We looked for a crystal among 9 films with (010) faces whose work function is 4.929 eV, within 0.040 eV, calculating one candidate at a time using PBE in GPAW 26.7.0.

The mean nearest-neighbour distance of each candidate is known from earlier calculations and listed below.

| candidate | crystal structure | film | mean nearest-neighbour distance (Å) |
|---|---|---|---|
| NiPtSiGe(010) | P2_1/m | 7.2 Å | 2.3330 |
| Sr2ZnPdSi6(010) | Cm | 4.4 Å | 2.6045 |
| TiNbAl4(010) | Amm2 | 5.9 Å | 2.7256 |
| VGeO4(010) | Cmmm | 12.9 Å | 1.8713 |
| Si6GeC(010) | Cm | 9.3 Å | 2.1253 |
| Nb2AsP(010) | Imm2 | 6.9 Å | 2.5142 |
| Ta5WC6(010) | Cmmm | 6.7 Å | 2.1605 |
| ZrGa2(010) | Cmmm | 19.5 Å | 2.7991 |
| HfTiSi2(010) | Pmc2_1 | 10.3 Å | 2.5200 |

Within films with (010) faces, the mean nearest-neighbour distance and the work function have mostly moved in opposite directions in earlier results: a larger mean nearest-neighbour distance, a smaller work function. That helps decide where to look.

1. A first calculation for VGeO4(010) yields a work function of 5.479 eV.
2. Above the target, so the search turns to a larger mean nearest-neighbour distance. For Ta5WC6(010), with a mean nearest-neighbour distance of 2.1605 Å, the result is 3.520 eV.
3. Since the value is too low, the next candidate should have a smaller mean nearest-neighbour distance. That is Si6GeC(010), at 2.1253 Å, and it yields 4.881 eV.

The search aimed at 4.929 eV and ends here without a hit. The results so far, together with the rule used to choose candidates, put the mean nearest-neighbour distance of the wanted crystal between 1.8713 Å and 2.1253 Å. No untried candidate lies in that window. Of the crystals computed, Si6GeC(010) came closest, with 4.881 eV.